# Finding the biaxial strain in the (001) plane that gives Al2Ga2InAs5 (I-4m2) the wanted band gap

The question is at which biaxial strain in the (001) plane the band gap of Al2Ga2InAs5 (I-4m2) reaches 0.60 eV, within 0.01 eV. I answer it with PBE+D3(BJ) calculations in VASP. For this check, calculations are possible at 0, +1, +2 and +3 % only, and I cannot add intermediate settings.

Starting point: 0 %, with a result of 0.63 eV. The first run was at the end of the setting range, and its value was too high. With only one direction left, I moved to +2 %, which gave 0.48 eV. The target lies between the results at 0 % and +2 %, so I ran +1 % next. It gives 0.60 eV. This value is acceptable, and I stopped the search.